The aim was to find the strain along [11-20] under uniaxial stress at which the uniaxial stress of Te (P3_121) reached 0.165 GPa, within 0.040 GPa. Each run was a PBE+rVV10L calculation in VASP 6.6.1. No runs were possible at settings other than -1.5, -0.75, +0.75 and +1.5 %.

The first run, at −0.75 %, gave −0.206 GPa. At this point the result was too low. It is known that more stretching needs more tensile stress, so the search moved to +1.5 %. This gave 0.351 GPa. From the last two runs, a linear estimate placed the target near +0.75 %. The closest setting that could be used was +0.75 %, where the value was 0.186 GPa. This met the target within the tolerance. In all, three runs were made.